The goal is a Young's modulus of 145.98 GPa, with a tolerance of 7.00 GPa, among 11 crystals of the CsCl type. We work through them one by one with r2SCAN calculations in VASP 6.6.1. We can start from what earlier calculations tell us, namely the mean nearest-neighbour distance of each candidate:

```
candidate,mean nearest-neighbour distance (Å)
TaNb,2.86
KBr,3.44
SnTe,3.37
NbW,2.80
LuRu,2.88
ZrRu,2.82
MgRh,2.67
CsBr,3.75
InPd,2.83
ScAl,2.92
CsAu,3.71
```

For crystals of the CsCl type, the mean nearest-neighbour distance and the Young's modulus have mostly moved in opposite directions in earlier results: a larger mean nearest-neighbour distance, a lower Young's modulus. That tells us where to look next.

The first candidate is SnTe, which gives 25.90 GPa. We're under the target, so the next candidate should have a smaller mean nearest-neighbour distance. NbW has 2.80 Å, and it comes out at 196.76 GPa. Using a straight line through the two latest results, we'd want a mean nearest-neighbour distance of about 2.97 Å. Among those left, ScAl is nearest at 2.92 Å, and its result is 117.41 GPa. A linear estimate from the last two results points to a mean nearest-neighbour distance of roughly 2.88 Å. So we take LuRu, whose mean nearest-neighbour distance is 2.88 Å, and get 149.63 GPa. This result falls within the tolerance, which makes this crystal the one being looked for.